ZrHfO4 (Pc): minimum direct gap as controlled by biaxial strain in the (001) plane

Using PBE in CP2K, the biaxial strain in the (001) plane was adjusted from run to run to bring the minimum direct gap of ZrHfO4 (Pc) to 3.77 eV, within 0.02 eV. The available settings are limited to -3, -1.5, 0, +1.5 and +3 %.

Starting at 0 %, the value obtained is 3.85 eV. The value is above the target. With only one point the direction is unclear, so +1.5 % is tried next, giving 3.77 eV. This meets the target within the tolerance, and the search finished after two runs.